This search looked for the strain along [11-20] under uniaxial stress that gave SiO2 (P3_221) a band gap of 5.714 eV, within 0.004 eV. The band gap was calculated with PBEsol, using VASP 6.6.1. We were able to run the calculations at -1, 0, +1 and +2 % and at no other settings.

A first run was made at 0 %. It gave 5.696 eV. The value was below the target. Since one run could not show the direction, a second run was made at +1 %, which gave 5.673 eV. The last two runs, joined by a straight line, pointed to about −0.8 %. Since the nearest available setting was −1 %, the run was made there. It gave 5.714 eV. As this was close enough to 5.714 eV, the search was finished.

All the runs described above are listed in the table below, in the order in which they were carried out.

```
strain (%),band gap (eV)
0,5.696
1,5.673
-1,5.714
```